This section determines the strain along [001] under uniaxial stress at which the transverse strain of ZrTi3O8 (P-4m2) reaches 0.4 %, within 0.1 %. The question is answered by calculations with rigid-ion Morse in LAMMPS. Results can be obtained at -3, -1.5, +1.5 and +3 %, and at no other settings.

An initial calculation at +1.5 % yields −0.4 %. It is known that a crystal that is stretched in one direction usually shrinks across it. As the value at this stage is too low, the search proceeds to −3 %, which gives 0.8 %. Drawing a straight line through the two most recent runs gives an estimate of about −1.5 %. Of the available settings, −1.5 % lies nearest, and the run there gives 0.4 %. The value falls within the accepted tolerance, which brings the search to an end after three runs.

The runs described above are listed in the following table in the order in which they were carried out.

```
strain (%)  transverse strain (%)
1.5                          −0.4
−3                            0.8
−1.5                          0.4
```